Target minimum direct gap among crystals of 5 elements

Among 14 crystals of 5 elements, a crystal with a minimum direct gap of 4.37 eV, within 0.20 eV, is sought. Each candidate is calculated in turn with rev-vdW-DF2 using VASP 6.6.1.

Each candidate is listed below with its mean atomic mass, which is already known.

```
candidate	structure	mean atomic mass (u)
Ag2C2SN2O	Pm	39
GaSb3Te2SeS3	Cm	87
Bi3SbTeSe3S2	Cm	118
Ge2Sn2TeSeS2	Pm	82
BaPb2C2O6F2	R-3m	55
ZrTiSn2Se4S4	P3m1	68
Cu2C2SN2O	Pm	28
Ti2Tl2AsPSe10	Cm	88
Au2C2SN2O	Pm	62
Li2C2SN2O	Pm	14
Ge3SnAsS2Cl	Pm	64
Ge2Sn2TeSe2S	Pm	88
ZrHfSn2Se4S4	P3m1	79
W2Mo2Te6SeS	Pm	120
```

Among crystals of 5 elements, those with a higher mean atomic mass have mostly had a smaller minimum direct gap in earlier results, and the search uses this as a guide.

The search starts with Ge2Sn2TeSe2S, which gives 0.37 eV. Too low. Moving to a lower mean atomic mass, the next candidate is Li2C2SN2O (14 u), with a result of 4.36 eV. The result agrees with the target of 4.37 eV within the tolerance. The search ends with this crystal.